Problem: find the biaxial strain in the (0001) plane for which the calculated mean nearest-neighbour distance of ZnCd2Te2Se (P3m1) lies within 0.001 Å of 2.651 Å. Method: PET-OMAD-S, in UPET. Only the following settings are available for runs: -0.75, 0, +0.75 and +1.5 %.

A first calculation at 0 % yields 2.640 Å.

At this stage the value is too low. Physics helps with the next step: stretching a crystal usually moves its atoms apart. We therefore choose +0.75 %, which gives 2.645 Å.

A straight line through the last two runs reaches the target at about +1.65 %. The nearest available setting is +1.5 %, which gives 2.651 Å.

The value falls within the tolerance, so no further runs are needed. In all, the search took three runs.

It helps to see all the runs together. The table gives them in the order in which they were done.

```
strain (%)  mean nearest-neighbour distance (Å)
0                                         2.640
0.75                                      2.645
1.5                                       2.651
```